**Si3C2 (Imm2): matching a target lattice parameter a by varying the pressure**

We searched for the pressure that gave Si3C2 (Imm2) a lattice parameter a of 2.8128 Å, within 0.0060 Å. The calculations used PET-MAD-S 1.6 in UPET 0.3.1. We could run the calculations at 0, 5, 10, 15 and 20 GPa and at no other settings.

At 20 GPa, the first run gave 2.7297 Å. We had a value that was too low. The physics was clear: pressure usually shortens the lattice parameters. So 10 GPa came next. Its result was 2.7823 Å.

We drew a straight line through the last two results. It hit the target near 4.2 GPa. We ran the closest setting, 5 GPa, and got 2.8126 Å. That fell within the tolerance. No further run was needed.